Search among films with (100) faces that contain germanium for a set work function

Which of these 10 films with (100) faces that contain germanium has a work function of 4.127 eV, within 0.050 eV? We calculate the work function one candidate at a time, using r2SCAN in VASP.

The candidates and their mean nearest-neighbour distance, as found in earlier calculations, are as follows.

```
candidate,crystal structure,film,mean nearest-neighbour distance (Å)
TiNiSiGe(100),Pmn2_1,3.8 Å,2.40
WGe2(100),I4/mmm,8.3 Å,2.63
ZrTiSi3Ge(100),C2,4.3 Å,2.48
NiGe(100),Pnma,10.6 Å,2.34
Cu2GeSe3(100),Imm2,6.0 Å,2.35
LaScGe(100),I4/mmm,8.6 Å,2.93
LaRhGe3(100),I4mm,8.8 Å,2.58
HfNiGe2(100),Pmn2_1,5.8 Å,2.46
PtIrSiGe(100),Pmn2_1,10.8 Å,2.39
NaAlGe(100),P4/nmm,10.4 Å,2.74
```

For films with (100) faces that contain germanium, earlier results show a trend: those with a larger mean nearest-neighbour distance mostly have a smaller work function. The search uses this. Run 1 is NaAlGe(100). The work function comes out at 3.607 eV. Too low, so we look for a smaller mean nearest-neighbour distance. LaRhGe3(100) has 2.58 Å. It gives 4.112 eV. LaRhGe3(100) meets the target with 4.112 eV. The search took two runs.